### Finding the biaxial strain in the (001) plane at which SiO2 (P1) reaches a set minimum direct gap

Target: a minimum direct gap of 5.570 eV for SiO2 (P1), with a tolerance of 0.004 eV. The setting to vary is the biaxial strain in the (001) plane, and the calculations use PBEsol in VASP. We can only run the calculations at -0.75, 0, +0.75 and +1.5 %.

The first run, at 0 %, gives 5.612 eV. Too high so far. To learn which way to move, we add a run at +0.75 %, which gives 5.572 eV. The value lies within the tolerance of the target, so no further runs are needed.